This page records a search for the biaxial strain in the (001) plane that brings the density of states near the Fermi level of AlFe2B2 (Cmmm) to 0.523 states/eV per atom (tolerance 0.005 states/eV per atom), using PBEsol in GPAW 26.7.0. Runs are possible at 0, +0.8, +1.6 and +2.4 % and at no other settings.

Starting at +2.4 %, I get 0.597 states/eV per atom. Since the starting setting was already an extreme one and the result was too high, I could only move in one direction. The next run, with +1.6 %, gives 0.553 states/eV per atom. By a straight line through the two latest results the target lies at about +1.05 %. At +0.8 %, the closest available, I get 0.524 states/eV per atom. This meets the target of 0.523 states/eV per atom within the tolerance, and I stopped after three runs.